## Determination of the biaxial strain in the (001) plane at which ZrHfO4 (P-4m2) attains a prescribed density

For ZrHfO4 (P-4m2), the biaxial strain in the (001) plane is sought at which the density equals 8.37 g/cm³ within a tolerance of 0.03 g/cm³. The calculations are done with WC in SIESTA. The settings for which runs can be made are limited to -2, -1, 0, +1 and +2 %. Values between or beyond these cannot be calculated.

The initial calculation at +2 % yields 8.12 g/cm³. The current value is too low. It is known that stretching a crystal usually lowers its density, so the search continues with +1 %, which yields 8.25 g/cm³.

Taking the last two runs and assuming a straight line, the target is expected near +0.1 %. The nearest possible setting is 0 %, and it gives 8.38 g/cm³. This result is acceptable within the tolerance, which ends the search.